# Screening of crystals that contain cadmium for elastic constant C11

Calculations with PBE+D3(BJ) in VASP are used to search 10 crystals that contain cadmium for an elastic constant C11 of 110.7 GPa, within 2.0 GPa. One candidate is calculated at a time.

The candidates and their mean nearest-neighbour distance, as obtained in earlier calculations, are listed in the table below.

```
candidate    structure  mean nearest-neighbour distance (Å)
CdSnO2            I4mm                                2.182
CdH2O2           P-3m1                                1.247
BeCdSeS           P3m1                                2.278
CdS           wurtzite                                2.537
CdGeBr6             R3                                2.551
CdSe       zinc blende                                2.651
Cd2PI              R3m                                2.605
CdCl2             R-3m                                2.655
HfCdBr6             R3                                2.642
CdPbI4            R-3m                                3.122
```

For crystals that contain cadmium, earlier results indicate that the elastic constant C11 is mostly lower where the mean nearest-neighbour distance is larger. This trend is used to select the next candidate. Starting with CdS, the calculation yields an elastic constant C11 of 81.4 GPa. The result lies below the target, so BeCdSeS is taken next because of its smaller mean nearest-neighbour distance of 2.278 Å. It gives 83.6 GPa. Since the result falls short of the target, the next candidate should have a smaller mean nearest-neighbour distance. This is CdSnO2 (2.182 Å), which gives 91.6 GPa. With the result too low, a candidate with a smaller mean nearest-neighbour distance is selected, namely CdH2O2 at 1.247 Å. It yields 109.8 GPa. The crystal sought has thus been found after four runs.